Out of 14 crystals of space group Pmm2, we want one whose shear modulus comes to 169.5 GPa, with a tolerance of 7.0 GPa. The shear modulus is computed with PET-MAD-S 1.6 in UPET, one candidate after another.

The table below lists the mean nearest-neighbour distance of each candidate, taken from earlier calculations.

```
candidate,mean nearest-neighbour distance (Å)
Cu2AgPt,2.59
ZrHf3CN3,2.27
HfTiNb2N4,2.16
Ba2Li2AsP,2.84
In4SbAsN2,2.35
InBAsP,2.20
NbV3C2N2,2.10
Mg2Cd4Te5Se,2.78
NbMo3C2N2,2.19
Al5InP6,2.38
CuAg5Bi2,2.84
Al4SbAsP2,2.44
Cd2Hg2SeS3,2.57
SrZr2PbS6,2.56
```

We can use a trend from earlier results here. For crystals of space group Pmm2, those with a larger mean nearest-neighbour distance mostly have a lower shear modulus.

The search begins with InBAsP. Its shear modulus is 45.3 GPa.

Too low. We pick NbV3C2N2, whose mean nearest-neighbour distance is smaller at 2.10 Å, and obtain 208.9 GPa.

Drawing a straight line through the last two points, we expect the target near a mean nearest-neighbour distance of 2.12 Å. We pick HfTiNb2N4 (2.16 Å), the nearest remaining, and get 185.0 GPa.

A straight line through the last two results puts the target at a mean nearest-neighbour distance of about 2.20 Å. Among the remaining candidates, NbMo3C2N2 comes nearest (2.19 Å), and it gives 167.7 GPa.

This crystal meets the target of 169.5 GPa within the tolerance, so we stop after four runs.